Change in volume per atom across copper-doped crystals that contain gold

The question is which of 8 copper-doped crystals that contain gold has a change in volume per atom of -0.815 %, within 0.030 %. I calculated the change in volume per atom for one candidate at a time, with r2SCAN in VASP. The distance to the site's neighbours of every candidate is already known from earlier calculations. I have listed them below.

| candidate | crystal structure | defect | mean distance to neighbours (Å) |
|---|---|---|---|
| MgAu | CsCl type | Cu-doped, cell of 32 atoms | 2.8072 |
| AuPd | R-3m | Cu-doped, cell of 32 atoms | 2.7882 |
| Zr3Au | Pm-3n | Cu-doped, cell of 32 atoms | 3.0622 |
| CsAu | CsCl type | Cu-doped, cell of 32 atoms | 3.7229 |
| AuSb2 | Pa-3 | Cu-doped, cell of 24 atoms | 2.6883 |
| ZrAu2 | I4/mmm | Cu-doped, cell of 27 atoms | 2.8783 |
| Ti3Au | Pm-3n | Cu-doped, cell of 32 atoms | 2.8152 |
| AuPt3 | Cu3Au type | Cu-doped, cell of 32 atoms | 2.7576 |

Among copper-doped crystals that contain gold, a larger distance to the site's neighbours mostly goes with a larger change in volume per atom. That is what earlier results show. It guided my choice here.

The search began with Cu-doped Zr3Au. That gives -0.415 %. The value is too high. Next came Cu-doped AuPd, with a smaller distance to the site's neighbours of 2.7882 Å. That gives -1.048 %. Joining the last two results with a straight line, the target falls at a distance to the site's neighbours of about 2.8891 Å. Of the remaining crystals, Cu-doped ZrAu2 is closest, at 2.8783 Å. It gives -0.808 %. That matches the target of -0.815 %. The search ends with this crystal, after three runs.